Which of 16 crystals of space group P4/mmm that contain copper has a density of 3.9 g/cm³, within 0.4 g/cm³? Calculations with SevenNet-l3i5 in SevenNet 0.13.0 are run for one candidate at a time.

For each candidate the mean atomic mass is known in advance, as listed below.

<table>
<tr><th>candidate</th><th>mean atomic mass (u)</th></tr>
<tr><td>NiCu</td><td>61.1</td></tr>
<tr><td>Cu6AuSn</td><td>87.1</td></tr>
<tr><td>LiZnCu2</td><td>49.9</td></tr>
<tr><td>CuW</td><td>123.7</td></tr>
<tr><td>Al3Cu</td><td>36.1</td></tr>
<tr><td>LiCuI2</td><td>81.1</td></tr>
<tr><td>MnZn2Cu</td><td>62.3</td></tr>
<tr><td>CuPd2Sn</td><td>98.8</td></tr>
<tr><td>Fe2CuPdN</td><td>59.1</td></tr>
<tr><td>Hf2CuPt</td><td>153.9</td></tr>
<tr><td>NaCuO2</td><td>29.6</td></tr>
<tr><td>CuPtTe2</td><td>128.5</td></tr>
<tr><td>NbAl5CuW</td><td>59.4</td></tr>
<tr><td>TaAl5CuW</td><td>70.4</td></tr>
<tr><td>ZnCdCu2O4</td><td>46.1</td></tr>
<tr><td>Al6CuW</td><td>51.2</td></tr>
</table>

Earlier work on crystals of space group P4/mmm that contain copper links the mean atomic mass to the density. Where the mean atomic mass is higher, the density is mostly higher as well. This guides the selection.

The search starts with Cu6AuSn, which gives 10.4 g/cm³. Since the result is too high, a candidate with a lower mean atomic mass is chosen. NaCuO2 has a mean atomic mass of 29.6 u and gives 4.2 g/cm³. This is the crystal that was looked for. No further candidate needs to be examined.